We look for the thickness of a film with (001) faces that brings the mean nearest-neighbour distance of RhAsTe (P2_13) to 2.4571 Å, to within 0.0020 Å, with PBEsol calculations run in the unnamed code. You can run the calculation at 6.2, 9.2, 12.3 and 15.4 Å, but at no other setting.

At 15.4 Å, the first result is 2.4877 Å. Since the first run, at an extreme setting, came out too high, the search can only move in one direction. 12.3 Å is next and yields 2.4771 Å. The change helped but was not enough. At 6.2 Å, further along, the result is 2.4470 Å. The results at 6.2 Å and 12.3 Å lie on either side of the target. The intermediate setting 9.2 Å gives 2.4578 Å. At 9.2 Å the result, 2.4578 Å, is close enough to 2.4571 Å. The search took four runs.